# A target density among crystals of space group P-3m1

Which of 15 crystals of space group P-3m1 has a density of 7.359 g/cm³, within 0.300 g/cm³? We calculate the density one candidate at a time with r2SCAN in VASP 6.6.1.

The table below gives the known mean atomic mass of every candidate.

| candidate | mean atomic mass (u) |
|---|---|
| Sr2CaTe3 | 99.69 |
| K3Mg2CdF9 | 29.95 |
| TiTa2C3 | 74.30 |
| NaLiSe2 | 46.97 |
| Ba4Nb2O9 | 58.61 |
| YScAl2O6 | 28.38 |
| Ba3HfSn2O9 | 64.79 |
| RuW2 | 156.25 |
| CaAl2Si2 | 30.04 |
| LuY2Cd3 | 115.00 |
| Zr2HfO6 | 50.77 |
| Zn2Al3 | 42.34 |
| Cs2ZrF6 | 52.34 |
| Zn2CdSb2 | 97.34 |
| Cd2SnTe2Se | 112.95 |

Among crystals of space group P-3m1, a higher mean atomic mass has mostly gone with a higher density in earlier results, and this guides which candidate we try. Candidate one: Cs2ZrF6. Result: 4.453 g/cm³. The result is below the target, which points to a crystal with a higher mean atomic mass. For TiTa2C3, with a mean atomic mass of 74.30 u, the value obtained is 11.379 g/cm³. The linear estimate from the last two results points to a mean atomic mass near 61.55 u. The nearest remaining crystal is Ba4Nb2O9 (58.61 u), which gives 5.749 g/cm³. A straight line through the last two results puts the target at a mean atomic mass of about 63.10 u. Of the remaining candidates, Ba3HfSn2O9 comes closest, with 64.79 u, and gives 7.560 g/cm³. At 7.560 g/cm³, the result for Ba3HfSn2O9 meets the target of 7.359 g/cm³. In total we needed four runs.